Problem: find the thickness of a film with (0001) faces for which the band gap of AlGaO3 (R-3) is 2.85 eV, within 0.04 eV. Method: calculations with PBEsol, carried out in CP2K. Calculations can only be carried out at the following settings: 4.4, 8.8, 13.3 and 17.7 Å.

The search begins with a run at 17.7 Å, which gives 3.74 eV.

Next comes 13.3 Å, which gives 3.71 eV. It is chosen because the first run, made at the extreme setting, gave a value that was too high, so only settings on the opposite side are left to try.

We are moving the right way but have not arrived yet, so we continue to 8.8 Å. The result is 3.67 eV.

The result improved without reaching the target. Continuing in the same direction to 4.4 Å yields 2.88 eV.

This is within the tolerance of the target, so the search ends here.